Dependence of the maximum zone-centre phonon frequency without LO shift of SnO (single layer) on the biaxial strain in its plane and search for a target value

The question addressed here is which biaxial strain in its plane yields a maximum zone-centre phonon frequency without LO shift of 505.03 cm⁻¹ for SnO (single layer), within 2.00 cm⁻¹. It is answered by PBEsol calculations in VASP 6.6.1. Runs are possible at 0, +1, +2 and +4 % only, and no other settings were considered.

The search is started at 0 %, which yields 523.16 cm⁻¹. Since the value at the extreme setting used first was too high, the search was continued on the only remaining side, with +2 %. A value of 505.13 cm⁻¹ was obtained. Since the deviation from 505.03 cm⁻¹ is within the tolerance, this setting was accepted and the search was terminated after two runs.